For Si3Ge2 (C2/m), the minimum direct gap should come to 0.58 eV, within 0.01 eV. Calculations with PBE in the unnamed plane-wave code determine the strain along [010] under uniaxial stress needed. Calculations are available only at the following settings: -3, -2, -1 and 0 %.

Starting at −1 %, the run gives 0.78 eV. The result exceeds the target. A second run at −2 %, needed to find the direction, yields 0.71 eV. A straight line through the last two runs reaches the target at about −3.9 %. The nearest available setting is −3 %, which gives 0.58 eV. Here the result meets the tolerance, and the search ends.